We search for the biaxial strain in the (010) plane that brings the volume per atom of Ge2N2O (Cmc2_1) to 14.01 Å³, allowing 0.03 Å³, using PET-OMat-S in UPET. The available runs cover -3, -2, -1 and 0 % and no other settings.

The first run, at 0 %, gives 14.24 Å³. The current result is too high, and stretching a crystal usually gives it more volume. The search accordingly continues with −2 % and obtains 13.79 Å³.

From the last two runs, a linear estimate gives −1.0 %. At −1 %, the closest available setting, the result is 14.01 Å³. The result is close enough to 14.01 Å³, and no further runs are needed.